For Zr4HfN5 (Immm), the share of Zr replaced by Ti giving a lattice parameter c of 16.32 Å within 0.05 Å is located with RPBE calculations in SIESTA. Results can be obtained at 0, 25, 50, 75 and 100 % and at no intermediate or additional settings.

At 25 %, a value of 16.12 Å is obtained. This is too low, and the direction is not yet known, so a second run is made at 50 %. It gives 15.91 Å. From a straight line through the last two results, the target is expected at about 1 %. The run at 0 %, the nearest possible, gives 16.33 Å. With this, 16.32 Å is matched within the tolerance after three runs, and the search is closed.

The table below gives every run described above, in the sequence in which the runs were carried out.

<table>
<tr><th>share replaced (%)</th><th>c (Å)</th></tr>
<tr><td>25</td><td>16.12</td></tr>
<tr><td>50</td><td>15.91</td></tr>
<tr><td>0</td><td>16.33</td></tr>
</table>